This section follows a search for the biaxial strain in its plane that gives GaSe (single layer) a maximum zone-centre phonon frequency without LO shift of 309.6 cm⁻¹, within 0.5 cm⁻¹, the maximum zone-centre phonon frequency without LO shift being calculated with PBEsol+D3 in GPAW. The search is confined to the settings 0, +0.75, +1.5 and +2.25 %, since these are the only ones at which a run can be made.

The first run, at 0 %, gives 319.0 cm⁻¹. The search began at an end of the available settings, where the result proved too high. With every remaining option on the opposite side, the natural next step was +0.75 %, and it produced 316.0 cm⁻¹. Taking the last two results as lying on a straight line gives an estimate of about +2.35 % for the target. The closest setting available is +2.25 %, where the calculation gives 309.9 cm⁻¹. That is close enough to 309.6 cm⁻¹, so no further run is needed.

Taken together, the runs form the sequence set out in the following table.

| strain (%) | max. phonon at Γ, no LO shift (cm⁻¹) |
|---|---|
| 0 | 319.0 |
| 0.75 | 316.0 |
| 2.25 | 309.9 |